Finding the thickness of a film with (110) faces that gives SnSeS (Imma) a chosen mean nearest-neighbour distance

At which thickness of a film with (110) faces does the mean nearest-neighbour distance of SnSeS (Imma) reach 2.581 Å, to within 0.003 Å? Calculations with r2SCAN in the unnamed code are used to find out. Only the settings 5.3, 8, 10.6 and 13.3 Å are available for calculation.

The search starts at 10.6 Å. The result there is 2.571 Å. This is below the target. With only one result, the direction is not yet known, so a second run at 13.3 Å is needed. It yields 2.582 Å. Since this is close enough to 2.581 Å, the search ends at this point.